## Searching among films that contain tantalum for a target density of states near the Fermi level

Which of the 14 films that contain tantalum reaches a density of states near the Fermi level of 0.228 states/eV per atom, within 0.030 states/eV per atom? The candidates are calculated in turn with PBEsol, using GPAW 26.7.0. The table below lists the mean nearest-neighbour distance of every candidate, taken from earlier calculations.

```
candidate	crystal structure	film	mean nearest-neighbour distance (Å)
TiTaAl6(010)	C2/m	3.8 Å	2.66
Ta2NbIr(110)	Heusler	9.0 Å	2.69
TaW(100)	Cmmm	4.8 Å	2.65
TaNbN(11-20)	P3m1	7.7 Å	2.08
TaWN2(11-20)	P-6m2	7.2 Å	2.11
TaSi2C3(11-20)	P3m1	7.0 Å	1.80
Ta2GeTe(010)	Imm2	3.6 Å	2.60
Ta2NbP3(10-10)	P-62m	14.8 Å	2.49
ZrTa2W3Si3(010)	–	9 Å, Zr at the surface	2.54
TaNbAsP(100)	Imm2	5.0 Å	2.48
TaSi3C4(11-20)	P3m1	4.7 Å	1.85
TaGe2(001)	Fddd	6.7 Å	2.66
TaNbB2(010)	Amm2	8.2 Å	2.07
TiTaSi(001)	–	7 Å, Ta at the surface	2.58
```

For films that contain tantalum, earlier results indicate that a larger mean nearest-neighbour distance mostly goes with a higher density of states near the Fermi level, and the choice of candidates is guided by this.

Starting with TaWN2(11-20), the density of states near the Fermi level is found to be 0.441 states/eV per atom.

The value is above the target, which points to a smaller mean nearest-neighbour distance. Accordingly, TaSi3C4(11-20) (mean nearest-neighbour distance 1.85 Å) is calculated and gives 0.222 states/eV per atom.

Since this is within the tolerance, this crystal is the one that was looked for.